The question for Zr3Si3N8 (R3) is which biaxial strain in the (0001) plane gives a density of 4.944 g/cm³ within 0.020 g/cm³. Runs with PBEsol in GPAW settle it. Only the settings -2.4, -1.2, 0, +1.2 and +2.4 % can be computed, and the search is restricted to them.

The search begins at 0 %, which gives 4.788 g/cm³.

Setting -2.4 % is tried next and gives 4.958 g/cm³. The choice follows from the last result being too low, since stretching a crystal usually lowers its density. The result is close enough to 4.944 g/cm³, and no further runs are needed.